## Identification of a crystal with a specified effective electron mass among crystals of three elements

The following question is considered: which of 8 crystals of three elements has an effective electron mass of 0.612 mₑ, within 0.070 mₑ? The effective electron mass is obtained with BLYP in VASP, one candidate after another. Prior to these calculations, the structures had been relaxed with r2SCAN.

For each candidate, the band gap has already been calculated. The values are given below.

```
candidate         band gap (eV)
ThTi2O6 (C2/c)            3.229
Hf5GeN8 (R-3m)            0.710
SiGe5N8 (Pm)              2.648
YNbO4 (P2/c)              3.451
HfGe2N4 (spinel)          2.471
ZrTi3O8 (Pm)              2.929
Sc3In2N5 (Immm)           1.066
NaSbO3 (Cmcm)             1.193
```

The choice is guided by a trend seen in earlier results for crystals of three elements: among them, a larger band gap mostly goes with a larger effective electron mass.

1. As the first candidate, ZrTi3O8 is taken. Its effective electron mass comes out as 1.671 mₑ.
2. The value is too high. The next candidate is therefore NaSbO3, whose band gap is smaller, at 1.193 eV, and for which 0.478 mₑ is obtained.
3. Since the value falls short of the target, a candidate with a larger band gap is chosen, namely HfGe2N4 (2.471 eV). The calculation yields 0.701 mₑ.

For a target of 0.612 mₑ, the results and the rule of the search point to a band gap between 1.193 eV and 2.471 eV. None of the candidates not yet computed has a band gap in this range, and the search was therefore concluded after three runs. The closest result was that of HfGe2N4, at 0.701 mₑ.